Selection of crystals of four elements by band gap

The search seeks, among 10 crystals of four elements, one with a band gap of 1.91 eV to within 0.20 eV, calculating each candidate in turn with PBEsol in Quantum ESPRESSO. The table lists the formation energy of each candidate as obtained in earlier calculations.

```
candidate    structure  formation energy (eV/atom)
CrMo2SiN4        P-6m2                       −0.43
MgZn4Te3Se2      I-4m2                       −0.59
AlGaSbN            R3m                       −0.32
LiAgCO3           P2_1                       −1.34
ZrHfSi2O8        I-4m2                       −3.28
Sr2ZrSnO6         I4/m                       −2.88
Ba3CaZr4O12      P-42m                       −3.36
ZrHf5Al2N2          Cm                       −1.06
CaZrCu2S4           Pc                       −1.20
NiPd2PtSi4          Pm                       −0.62
```

In earlier results for crystals of four elements, those with a higher formation energy mostly showed a smaller band gap. Candidates are chosen with this in mind.

1. The first calculation, of ZrHf5Al2N2, yields 0.00 eV.
2. Too low, so the search turns to a lower formation energy, choosing LiAgCO3 (−1.34 eV/atom), which gives 1.84 eV.

This crystal is therefore the one sought, and the search ends.